Calculations with PBEsol in CP2K are used to find the pressure at which LiZnP (half-Heusler) has a mean nearest-neighbour distance of 2.422 Å, to within 0.005 Å. At settings other than 0, 4, 8 and 12 GPa, no runs could be done.

The first run, at 0 GPa, gives 2.464 Å. Up to this point the value was too high. It is known that pressure usually brings the atoms closer together, so the search moved to 8 GPa and obtained 2.388 Å. The last two runs give a linear estimate of about 4.4 GPa. The nearest setting to this is 4 GPa, where the result is 2.422 Å. The result lies close enough to 2.422 Å to count as a match, and the search stopped here.

The following table gives every run from this section in the order of calculation.

```
pressure (GPa)  mean nearest-neighbour distance (Å)
0                                             2.464
8                                             2.388
4                                             2.422
```